At which biaxial strain in the (010) plane does the maximum zone-centre phonon frequency without LO shift of GaInS3 (Cmc2_1) come to 355.13 cm⁻¹, within 1.00 cm⁻¹? The question is addressed by calculations with rVV10, carried out in the unnamed plane-wave code. Because the runs were restricted to -1.5, -0.75, 0, +0.75 and +1.5 %, intermediate settings are not considered here.

At 0 %, the initial calculation yields 360.22 cm⁻¹. A second run at +0.75 % serves to find the direction, as the first value is too high. This run yields 354.68 cm⁻¹.

That value is acceptable, and the search is complete. By interpolation between the runs, the value of exactly 355.13 cm⁻¹ corresponds to about +0.689 %.